## Finding the biaxial strain in the (010) plane that gives HfNb3O8 (Immm) a set density

The biaxial strain in the (010) plane is sought at which the density of HfNb3O8 (Immm) comes to 6.231 g/cm³ (tolerance 0.020 g/cm³). Method: MACE-MPA-0 in MACE. The available settings are 0, +1.2, +2.4 and +3.6 %, and no others.

At +2.4 %: 6.326 g/cm³. The value is too high. Since stretching a crystal usually lowers its density, the next setting is +3.6 %, which gives 6.226 g/cm³. This is within the tolerance of the target, so the search ends. An interpolation between the runs gives about +3.54 % for exactly 6.231 g/cm³.